## A target formation energy among crystals of space group C2

Using VASP 6.6.1 with r2SCAN, the workflow calculates the formation energy of 12 crystals of space group C2 one by one until it finds a value of -1.05 eV/atom, within 0.10 eV/atom.

Each candidate's mean nearest-neighbour distance has been calculated before, and the table below summarizes these results.

```
candidate,mean nearest-neighbour distance (Å)
Al2Ga3InSb4As2,2.717
Y2TaNbO8,1.959
Al8Ga2Sb5AsP4,2.482
Zn4SiSn3As8,2.439
Cu2GePbSe2S2,2.375
Zr3Si3N8,1.798
In2Cu2Te3S,2.469
W3Mo5,2.733
YSc2AlSi4O14,1.704
ScAlCdTe2S2,2.436
La2TaNbO8,1.982
Al2GaIn5S8,2.460
```

In earlier results for crystals of space group C2, crystals whose mean nearest-neighbour distance is larger mostly have a formation energy that is higher, which serves as a guide for the selection. The first calculation, for YSc2AlSi4O14, yields -3.38 eV/atom. The result falls short of the target, so the search moves to ScAlCdTe2S2, whose mean nearest-neighbour distance of 2.436 Å is larger. It gives -1.06 eV/atom. This crystal is therefore the one the search was looking for, and the search ends after two runs.